### Finding the biaxial strain in the (11-20) plane at which LiNbO2 (P6_3/mmc) reaches a target density

To answer at which biaxial strain in the (11-20) plane the density of LiNbO2 (P6_3/mmc) reaches 5.92 g/cm³ within 0.02 g/cm³, runs with PBEsol in VASP are carried out. Within this work, runs are possible at -2, -1, 0, +1 and +2 % and at no other settings.

At 0 %, the first run yields 5.82 g/cm³. It is known that stretching a crystal usually lowers its density. With the present value too low, the next run therefore uses -2 %, which yields 6.01 g/cm³.

From a straight line through the last two points, about -1.1 % should reach the target. Running at the nearest setting, -1 %, gives 5.92 g/cm³. Here the tolerance is met, and the search stops after three runs in total.